# Selection of aluminium-doped crystals by substitution energy

Among 14 aluminium-doped crystals, one is sought whose substitution energy equals 0.665 eV to within 0.100 eV. Candidates are calculated in turn with PBE, using the unnamed plane-wave code.

For each of the candidates, the change in volume per atom is already known from previous calculations and is shown below.

| candidate | crystal structure | defect | change in volume (%) |
|---|---|---|---|
| Mg3Zn5O8 | Cm | Al-doped, cell of 32 atoms | -0.011 |
| GaInAsN | I2_12_12_1 | Al-doped, cell of 32 atoms | -1.940 |
| WSiC2 | P3m1 | Al-doped, cell of 48 atoms | 0.652 |
| Si3Sn | C2/m | Al-doped, cell of 32 atoms | -1.450 |
| NiPtIr2Si4 | Pm | Al-doped, cell of 32 atoms | 0.357 |
| NiPdSiGe | Pmn2_1 | Al-doped, cell of 32 atoms | 0.311 |
| Pd2SiGe | Pmc2_1 | Al-doped, cell of 32 atoms | 0.182 |
| FeCu2GeS4 | I-42m | Al-doped, cell of 32 atoms | -0.203 |
| Y2Ga8Cu | P4/mmm | Al-doped, cell of 33 atoms | -0.036 |
| MgZnSe2 | R3m | Al-doped, cell of 28 atoms | 1.749 |
| ZnSb2O4 | P4_2/mbc | Al-doped, cell of 28 atoms | -5.765 |
| Si5Sn3 | R3m | Al-doped, cell of 32 atoms | -1.261 |
| SiGeO4 | Cmmm | Al-doped, cell of 48 atoms | 0.935 |
| Si7Ge2C | Cm | Al-doped, cell of 40 atoms | 0.237 |

The selection is guided by a trend found earlier for aluminium-doped crystals: those with a larger change in volume per atom tend to have a higher substitution energy.

Starting with Al-doped GaInAsN, one obtains a substitution energy of -1.170 eV. This is too low, so a crystal with a larger change in volume per atom is taken next: Al-doped SiGeO4, whose change in volume per atom is 0.935 %. It gives 0.607 eV. Since this result is within the tolerance, the crystal in question is the one looked for.